### Determination of the share of S replaced by Se that gives W3MoTe2S6 (Pm) the required lattice parameter a

The share of S replaced by Se is varied until the lattice parameter a of W3MoTe2S6 (Pm) equals 5.7631 Å to within 0.0100 Å. Each run is a calculation with PBE+D3(BJ) in VASP. Runs can be carried out at 0, 16.7, 50, 83.3 and 100 % only.

The search begins at 16.7 %, where the result is 5.6009 Å. This is too low. Since a single run does not show in which direction to move, a second run is made at 83.3 %, giving 5.7380 Å. Fitting a straight line to the two most recent runs gives an estimate of about 95 %. The nearest setting that can be used is 100 %, where the result is 5.7656 Å. This result is within the tolerance, and the search ends after three runs.

The runs described above are listed below in the order in which they were performed.

```
share replaced (%)   a (Å)
16.7                5.6009
83.3                5.7380
100                 5.7656
```